## Finding the pressure that gives LaVO4 (I4_1/amd) the wanted volume per atom

The aim here is to find the pressure at which LaVO4 (I4_1/amd) has a volume per atom of 15.039 Å³, within 0.030 Å³. The calculations use mBEEF in VASP. Keep in mind that results exist only at 0, 1.5, 3 and 4.5 GPa.

At 4.5 GPa, the first result is 14.668 Å³. So far the result is too low. We know that pressure lowers the volume per atom, so the search moves to 3 GPa. That run gives 14.840 Å³. Going by a straight line through the last two runs, the target should be at about 1.3 GPa. Running at the nearest setting, 1.5 GPa, gives 15.025 Å³. It is within the tolerance, so the search is done after three runs.